## Finding a crystal with a set electron affinity among films with (110) faces

Among 13 films with (110) faces, one with an electron affinity of 4.4 eV is sought. The tolerance is 0.1 eV. Calculations use LDA in SIESTA 5.4.2 and cover one candidate per run.

Earlier calculations give the band gap for every candidate. The table lists them.

```
candidate      crystal structure                     film  band gap (eV)
ZnTe(110)            zinc blende                   10.9 Å          1.907
Mg3Zn2O5(110)                  –   7 Å, Zn at the surface          1.030
MgO(110)               rock salt                    8.9 Å          2.115
Si(110)                  diamond          5.8 Å, H-capped          1.405
SnO2(110)                 rutile                    6.8 Å          0.994
CuBr(110)            zinc blende                    4.0 Å          1.980
InAlN2(110)                I-42d                    8.2 Å          1.061
CsTl2I3(110)                   –  10 Å, Tl at the surface          1.671
Cd2TeSe(110)                   –   9 Å, Se at the surface          1.271
BaSrTe2(110)                   –   9 Å, Ba at the surface          1.888
HgSe(110)            zinc blende                    4.3 Å          1.504
LiTeH(110)                Pmc2_1                    7.4 Å          2.568
InAs(110)            zinc blende                    8.8 Å          0.888
```

Guide for the search: earlier results for films with (110) faces. In these, the electron affinity is mostly smaller where the band gap is larger.

1. The search starts with Si(110). The calculated electron affinity is 3.6 eV.
2. The last result is too low. A crystal with a smaller band gap is next. This is InAlN2(110), with a band gap of 1.061 eV. It gives 4.3 eV.

The condition is fulfilled by this crystal. No further candidates are examined.